The question is which of 13 crystals that contain carbon reaches a density of 5.1 g/cm³ within 0.3 g/cm³. Calculations with optB88-vdW in SIESTA address one candidate at a time. Known mean atomic mass for all candidates:

| candidate | mean atomic mass (u) |
|---|---|
| GeSiC2 (R3m) | 31.2 |
| SiC (P3m1) | 20.0 |
| SnPbCO (P3m1) | 88.5 |
| TaNbC2 (P-6m2) | 74.5 |
| ZrTiCN (P4/mmm) | 41.3 |
| CdCN2 (R-3m) | 38.1 |
| Ta2NbW3C5 (P1) | 96.9 |
| Zr2HfMoC4 (Cm) | 63.1 |
| HfTa4NbC6 (P3m1) | 88.9 |
| Zr2HfMoC2N2 (Pm) | 63.6 |
| Si3SnC4 (P3m1) | 31.4 |
| SnC (P3m1) | 65.4 |
| V2C (CdI2 type) | 38.0 |

Earlier results for crystals that contain carbon show that those with a higher mean atomic mass mostly have a higher density. This guides the choice of candidates. First candidate: Zr2HfMoC4. Its density is 8.1 g/cm³. A candidate with a lower mean atomic mass should bring the value down. The next one is ZrTiCN, whose mean atomic mass is 41.3 u, and it gives 6.0 g/cm³. By a linear estimate from the last two results, the target lies at about 32.0 u in mean atomic mass. Next is Si3SnC4 (31.4 u): 4.3 g/cm³. Linear estimate: target at mean atomic mass ≈ 36.1 u. The closest remaining candidate, V2C at 38.0 u, gives 5.8 g/cm³. In total, four runs were made. The wanted mean atomic mass was expected between 31.4 u and 38.0 u, judging by the results and the rule that directed the search. The untried candidates all lie outside this range. The closest result belongs to V2C: 5.8 g/cm³.